Searching films with (001) faces for a target ionisation energy

Which of 10 films with (001) faces has an ionisation energy of 7.28 eV, within 0.10 eV? The ionisation energy is determined for one candidate at a time with GPAW 26.7.0 using HSE06@PBE. The structures had been optimised beforehand with LDA, a different method from that of the present calculations. The band gap of each candidate is known from earlier calculations and is listed in the following table.

| candidate | crystal structure | film | band gap (eV) |
|---|---|---|---|
| PbS(001) | rock salt | 14.6 Å | 1.020 |
| PdPtSe2S2(001) | P2_1/c | 8.4 Å | 0.565 |
| Ba2SnO4(001) | I4/mmm | 19.8 Å | 4.107 |
| BaCO3(001) | Pnma | 4.4 Å | 5.056 |
| HfO2(001) | rutile | 8.0 Å | 4.776 |
| SiGe(001) | Pmma | 5.5 Å, H-capped | 2.613 |
| MgO(001) | – | 8 Å, Mg at the surface | 5.194 |
| MgCdO2(001) | – | 8 Å, Cd at the surface | 1.526 |
| Si5S2O8(001) | – | 9 Å, S at the surface | 4.215 |
| RbF(001) | rock salt | 5.5 Å | 6.651 |

The choice of candidates was guided by earlier results for films with (001) faces, in which a larger band gap is mostly accompanied by a higher ionisation energy. The search starts with MgO(001), for which the calculation gives 6.48 eV. Too low a result leads next to RbF(001), whose band gap of 6.651 eV is larger, and the calculation gives 7.33 eV. The crystal thus satisfies the requirement, and the search concluded after two runs.